For Al3GaS4 (I-42m), the lattice parameter a depends on the pressure. The search seeks a lattice parameter a of 7.167 Å, within 0.020 Å. The calculations use VASP with PBEsol. The possible settings are 0, 2.5, 5 and 7.5 GPa. Values between them were not calculated.

The search starts at 0 GPa. This gives 7.359 Å. The last result was too high. In general, pressure usually shortens the lattice parameters. This led to 5 GPa as the next setting, with a result of 7.003 Å. A linear estimate from the last two runs puts the target near 2.7 GPa. The closest setting is 2.5 GPa, which gives 7.157 Å. This is close enough to the target. The search took three runs in all.